Task: find the biaxial strain in the (0001) plane at which the band gap of AlIn3O6 (R3) reached 1.30 eV, within 0.02 eV. Calculations were run with WC in SIESTA 5.4.2. The calculations started from structures already relaxed with PBE. Runs were possible only at -1.2, 0, +1.2 and +2.4 %.

First run at 0 %: 1.43 eV.

Since the value was too high and one run gave no direction, the next run was placed at -1.2 %. Result: 1.54 eV.

The last two results, joined by a straight line, put the target near +1.4 %. The next run was at +1.2 %, the closest available, and gave 1.30 eV.

The result lay within the tolerance, so the search stopped there.